Screening crystals that contain lithium for a given formation energy

Which of 14 crystals that contain lithium has a formation energy of -2.15 eV/atom, within 0.07 eV/atom? Candidates are calculated one at a time with MACE-MPA-0 in MACE. Earlier calculations provide the volume per atom for all candidates, as listed below.

| candidate | volume per atom (Å³) |
|---|---|
| Li2YScS4 (C2/m) | 19.3 |
| Li2MgC2O6 (R-3) | 9.6 |
| Li2BiAsO6 (R3) | 11.4 |
| Li2CuSb (F-43m) | 15.7 |
| LiAgO (R3m) | 12.5 |
| LiGaAsI (R3m) | 27.6 |
| LiCu2P2 (I4/mmm) | 14.6 |
| LiAlO2 (I4_1/amd) | 8.1 |
| Li2InCu (F-43m) | 16.0 |
| Li6NCl3 (P-3m1) | 14.3 |
| Li2AlInTe4 (I-4) | 32.0 |
| NaLiMn4S8 (F-43m) | 18.4 |
| Na3LiC2O6 (Cm) | 12.4 |
| LiInSe2 (R-3m) | 21.9 |

For crystals that contain lithium, earlier results indicate that the formation energy is mostly higher when the volume per atom is larger. This rule guided the next choice. The first candidate is Li2YScS4, with a formation energy of -1.81 eV/atom. The value exceeds the target. Next is Li2InCu, whose volume per atom is smaller, at 16.0 Å³. The result is -0.22 eV/atom. The value for Li2InCu is further from the target than expected from its volume per atom, which shows that volume per atom is not all that counts. Since the value is too high, the next candidate should have a smaller volume per atom. LiAlO2 (8.1 Å³) is chosen and gives -2.81 eV/atom. A straight line through the last two results puts the target at a volume per atom of about 10.1 Å³. Of the crystals left, Li2MgC2O6 comes nearest, at 9.6 Å³, and gives -2.11 eV/atom. This crystal is therefore the one that was looked for.